Using PBEsol in VASP 6.6.1, we calculate the minimum direct gap of 15 crystals of space group Cmcm one by one until one reaches 2.7 eV within 0.2 eV. The following table collects the mean nearest-neighbour distance of the candidates, taken from earlier calculations.

| candidate | mean nearest-neighbour distance (Å) |
|---|---|
| NaClO4 | 1.6108 |
| CsAgCl2 | 2.7468 |
| NaBBr4 | 2.1799 |
| InCl | 2.8283 |
| Sc2SnO5 | 2.0304 |
| NaTaO3 | 2.0776 |
| MgAl2O4 | 1.9039 |
| KTaO3 | 2.0249 |
| BaMgSO | 2.3047 |
| Y2HfO5 | 2.1010 |
| AgBiSCl2 | 2.6234 |
| VGaS4 | 2.1799 |
| LiTaO3 | 1.9033 |
| NaNbO3 | 2.0738 |
| Li4TiO4 | 1.8781 |

The search draws on earlier results for crystals of space group Cmcm, in which the minimum direct gap is mostly smaller where the mean nearest-neighbour distance is larger.

We begin with NaClO4, which gives 5.9 eV.

The result exceeds the target. We therefore pick BaMgSO, whose mean nearest-neighbour distance is larger at 2.3047 Å, and obtain 2.5 eV.

This crystal is the one the search looks for, so it ends here.